Search among crystals of three elements for a target maximum zone-centre phonon frequency without LO shift

Target: a maximum zone-centre phonon frequency without LO shift of 538 cm⁻¹ (within 10 cm⁻¹) among 12 crystals of three elements. Candidates are calculated one at a time with LDA using VASP 6.6.1. Earlier calculations provide the mean nearest-neighbour distance for all candidates, as shown here.

| candidate | mean nearest-neighbour distance (Å) |
|---|---|
| AgAuPd2 (Cmmm) | 2.7117 |
| AlFe2Mo (Heusler) | 2.4856 |
| ZrTi3O8 (Cmmm) | 1.9486 |
| NaLaO2 (R-3m) | 2.4468 |
| ScInN2 (P4/mmm) | 2.2583 |
| NaLi2Sb (Heusler) | 2.8849 |
| AlBAs2 (P-6m2) | 2.1717 |
| Ca5ZnO6 (P-3m1) | 2.3051 |
| Ca2ZnO3 (P-3m1) | 2.2471 |
| PdPt3Si4 (Pm) | 2.4132 |
| TaAl2Ni (I-4m2) | 2.6517 |
| TaSi3Ge4 (P-43m) | 2.4169 |

Among crystals of three elements, a larger mean nearest-neighbour distance has mostly gone with a lower maximum zone-centre phonon frequency without LO shift in earlier results. The choice of the next candidate relies on this, within crystals of three elements only.

The search begins with NaLaO2, whose maximum zone-centre phonon frequency without LO shift comes out at 425 cm⁻¹. Too low: the search moves to a smaller mean nearest-neighbour distance, choosing ScInN2 (2.2583 Å). The result is 520 cm⁻¹. Linear estimate: a mean nearest-neighbour distance of about 2.2226 Å. The nearest remaining candidate, Ca2ZnO3 (2.2471 Å), gives 535 cm⁻¹. The value lies within the tolerance, so this crystal is the answer to the search.